Using r2SCAN in GPAW 26.7.0, the biaxial strain in the (001) plane was adjusted from run to run to bring the band gap of Ba2TiSnO6 (P4/mmm) to 2.15 eV, within 0.01 eV. The available settings are limited to 0, +1, +2 and +3 %.

Starting at 0 %, the value obtained is 2.24 eV.

The first run used a setting at one end of the available range, and its value was too high. Only settings on one side therefore remain, and the next is +2 %, which gives 2.15 eV.

This meets the target within the tolerance, and the search finished after two runs.